We look for an electron affinity of 1.4 eV, within 0.1 eV, among 13 films with (010) faces. Each candidate is calculated in turn with PBEsol in GPAW 26.7.0.

Here are the band gaps of all candidates, taken from earlier calculations.

```
candidate        crystal structure    film  band gap (eV)
Mg2CdO3(010)                  Immm   8.9 Å           1.83
Ga5SbAs4(010)                   Cm   8.1 Å           0.85
RbTlTe(010)                   Pnma   5.1 Å           1.50
HfWN2O2(010)                    Pc   5.0 Å           2.35
SrF2(010)                     Pnma   3.8 Å           6.93
AlGaSe3(010)                    Cm   5.7 Å           0.91
LiC(010)                      Immm   9.6 Å           2.82
Ca2SnO4(010)                  Pbam   4.8 Å           2.50
Al2InAs2P(010)                  Cm   6.1 Å           0.38
ZnCd3Se3S(010)                  Cm   6.2 Å           1.89
AlBN2(010)                      Cm   6.7 Å           2.08
InAlN2(010)                 Pna2_1  13.3 Å           1.33
Ge2SnTe2Se(010)                 Cm  10.4 Å           0.39
```

Earlier results for films with (010) faces show that those with a larger band gap mostly have a smaller electron affinity. This guides the choice of the next candidate. The first candidate is Al2InAs2P(010), with an electron affinity of 4.9 eV. Too high, so a larger band gap is wanted next. SrF2(010), with 6.93 eV, gives 1.5 eV. So this crystal meets the target 1.4 eV, and no further candidates need to be checked.